Which of 14 antimony-doped crystals has a change in volume per atom of 2.0 %, within 0.2 %? The change in volume per atom is calculated with PBEsol in VASP 6.6.1, one candidate at a time. Earlier calculations give the distance to the site's neighbours of each candidate:

```
candidate   crystal structure                                                                defect  mean distance to neighbours (Å)
Pb6Te5Se                P-3m1                                            Sb-doped, cell of 36 atoms                           3.0152
Si3Ge2SnC2               P3m1                                            Sb-doped, cell of 32 atoms                           2.2003
Si3Sn                     R3m                                            Sb-doped, cell of 28 atoms                           2.7125
Cd4TeSeS2                Pmm2                                            Sb-doped, cell of 32 atoms                           2.7389
RuGe                    P2_13                                            Sb-doped, cell of 32 atoms                           2.8423
SrSi2               CdI2 type                                            Sb-doped, cell of 27 atoms                           2.6526
CuRh2S4                spinel                                            Sb-doped, cell of 28 atoms                           2.5355
Zn3CdS4                 P-43m                                            Sb-doped, cell of 32 atoms                           2.6816
SiSn                      R3m                                            Sb-doped, cell of 30 atoms                           2.7063
CdHg4Te5                  R3m                                            Sb-doped, cell of 30 atoms                           2.7223
RuSi                CsCl type                                            Sb-doped, cell of 32 atoms                           2.6031
KMgF3        cubic perovskite                                            Sb-doped, cell of 35 atoms                           2.2730
Ga2CuSiN4               P-6m2                                            Sb-doped, cell of 32 atoms                           2.0585
Pb2SeS                   R-3m  Sb-doped, +1.5% biaxial strain in the (0001) plane, cell of 28 atoms                           2.8484
```

For antimony-doped crystals, earlier results link a larger distance to the site's neighbours to a smaller change in volume per atom in most cases. The choice of the next candidate follows this trend.

For the first candidate, Sb-doped RuGe, the change in volume per atom comes out as 1.5 %. Too low, so the search moves to a smaller distance to the site's neighbours. The choice is Sb-doped CdHg4Te5, with 2.7223 Å, which gives −0.4 %. Against the rule of thumb, Sb-doped CdHg4Te5 moved the result away from the target. The distance to the site's neighbours alone does not decide the outcome. To raise the result, a crystal with a smaller distance to the site's neighbours is taken: Sb-doped CuRh2S4 (2.5355 Å). Its result is 4.9 %. A straight line through the last two results puts the target at a distance to the site's neighbours of about 2.6377 Å. Of the crystals left, Sb-doped SrSi2 comes nearest (2.6526 Å) and gives 2.4 %. A linear estimate from the last two results points to a distance to the site's neighbours of about 2.6713 Å. The closest remaining candidate is Sb-doped Zn3CdS4, at 2.6816 Å, which gives 2.1 %. The result lies within the tolerance, so this crystal is the one sought. The search took five runs.